For CdBr2 (R-3m), the number of layers was sought at which the electron affinity equals 4.32 eV to within 0.02 eV, using Quantum ESPRESSO with LDA. The geometries were taken from an earlier relaxation with r2SCAN+D3(BJ). The runs are restricted to the settings 1, 2, 3 and 5 layers.

The search was started at 5 layers, where a value of 4.76 eV was obtained. A value that was too high was obtained with the first run, which used an extreme setting. Settings on one side only are left to be tried. 2 layers was run next and yielded 4.57 eV. Since the target was approached but not reached, the setting was taken further to 1 layer, where 4.31 eV was obtained. With this result inside the tolerance, the search was concluded after three runs.